This search covers 14 crystals that contain arsenic. The target is an estimated Vickers hardness of 3.3 GPa, within 0.1 GPa, calculated with MACE-MPA-0 in MACE 0.3.16 for one candidate at a time.

Earlier calculations give the bulk modulus of each candidate, listed below.

| candidate | bulk modulus (GPa) |
|---|---|
| GaIn5As5P (P3m1) | 54.1 |
| Al2SbAs (P3m1) | 61.1 |
| In3AsP2 (Imm2) | 63.9 |
| Ga3AsP2 (Imm2) | 78.3 |
| AlGa3SbAs3 (P3m1) | 56.8 |
| GaB2As2P (P3m1) | 99.0 |
| AlGa5Sb3As3 (P3m1) | 54.3 |
| Al2Ga2Sb3As (P-4m2) | 53.7 |
| Al4In3As3P4 (R3m) | 75.5 |
| Al3AsP2 (Imm2) | 93.5 |
| Al8In2Sb4AsP5 (Cm) | 67.9 |
| Ga2In3SbAs4 (Imm2) | 51.3 |
| Al8Sb3As3P2 (P3m1) | 71.5 |
| AlGa4Sb3As2 (Imm2) | 51.1 |

Earlier results for crystals that contain arsenic show that those with a higher bulk modulus mostly have a higher estimated Vickers hardness. This guides the choice of candidates.

1. For the first candidate, AlGa3SbAs3, the estimated Vickers hardness is found to be 4.2 GPa.
2. As the value is above the target, Ga2In3SbAs4 is tried next, having a lower bulk modulus (51.3 GPa). It yields 3.4 GPa.

The calculation for Ga2In3SbAs4 gives 3.4 GPa, which meets the target after two runs.